# Tuning the transverse strain of Si5GeN8 (Pm) by strain along [100] under uniaxial stress

Calculations with GFN1-xTB in tblite 0.8.0 are used to find a suitable strain along [100] under uniaxial stress for Si5GeN8 (Pm). The target is a transverse strain of 0.287 %. The tolerance is 0.060 %. Calculations are restricted to the settings -2, -1, +1 and +2 %.

Run one uses -2 %. It yields 0.617 %. The current value is too high. It is known that a crystal that is stretched in one direction usually shrinks across it. The search therefore moves to -1 %, which gives 0.306 %. The result is close enough to the target. The search finishes after two runs.